**Biaxial strain in the (0001) plane needed for the target density of Ta2Nb3N5 (P-6m2)**

We look for the biaxial strain in the (0001) plane at which Ta2Nb3N5 (P-6m2) has a density of 10.84 g/cm³, within 0.03 g/cm³. All runs use PBE in the unnamed code. Only the settings -2.25, -1.5, -0.75 and 0 % are available for runs.

Starting at 0 % gives 10.79 g/cm³. It is known that stretching a crystal usually lowers its density. With the value too low, the next setting is -1.5 %, and it gives 11.06 g/cm³. Between -1.5 % and 0 % lies the target, so we run at -0.75 %. It gives 10.92 g/cm³. No setting meets the target. -0.75 % and 0 % are neighbours and bracket 10.84 g/cm³, yet both miss the tolerance. Closest: 0 %, at 10.79 g/cm³. Linear interpolation places the target near -0.29 %.